Search among films that contain arsenic by ionisation energy

Calculations with r2SCAN in VASP are made, candidate by candidate, to find which of 16 films that contain arsenic reaches an ionisation energy of 5.750 eV within 0.060 eV. The table below lists the mean nearest-neighbour distance of each candidate, taken from earlier calculations.

| candidate | crystal structure | film | mean nearest-neighbour distance (Å) |
|---|---|---|---|
| AlAs(110) | zinc blende | 10.0 Å | 2.44 |
| ZnSnAs2(110) | I-42d | 8.3 Å | 2.48 |
| B3SbAs2(010) | Imm2 | 15.7 Å | 2.10 |
| BaRu2As2(101) | I4/mmm | 3.9 Å | 2.59 |
| Al4As3P(010) | Cm | 6.0 Å | 2.39 |
| AlIn2As3(100) | I-4m2 | 8.4 Å | 2.54 |
| Al5As3P2(11-20) | R3m | 7.9 Å | 2.38 |
| GaAs(10-10) | wurtzite | 3.4 Å | 2.40 |
| TaNbAsP(010) | Pc | 14.5 Å | 2.52 |
| AlIn2Sb2As(010) | Imm2 | 13.2 Å | 2.64 |
| In2AsN(100) | Pmn2_1 | 3.9 Å | 2.19 |
| Ga2AsN(11-20) | P3m1 | 3.6 Å | 1.98 |
| AlGaSbAs(11-20) | P3m1 | 8.4 Å | 2.48 |
| GaInAs2(11-20) | R3m | 4.2 Å | 2.45 |
| Al2GaSb2As(100) | Imm2 | 4.3 Å | 2.48 |
| In5As4P(100) | I-4m2 | 8.6 Å | 2.60 |

The choice is guided by earlier results for films that contain arsenic, in which a larger mean nearest-neighbour distance mostly came with a lower ionisation energy. Calculation of the first candidate, Al2GaSb2As(100), yields 5.447 eV. As the last value lies below the target, Al5As3P2(11-20), with a smaller mean nearest-neighbour distance of 2.38 Å, follows. It yields 5.781 eV. This is the crystal that was looked for. The search is concluded after two runs.